C (diamond): setting the mean nearest-neighbour distance by shear strain between [110] and [001]

This section looks for the shear strain between [110] and [001] that brings the mean nearest-neighbour distance of C (diamond) to 1.512 Å within 0.001 Å. Each run is an LDA calculation in CP2K. Runs can only be done at the following settings: 0, +1.5, +3 and +4.5 %.

The first run, at 0 %, gives 1.530 Å. The first run, at the outermost setting, gave a value that is too high. With that, the search can only move in one direction. Next comes +3 %, with a result of 1.512 Å. This is within the tolerance of the target, so the search stops here.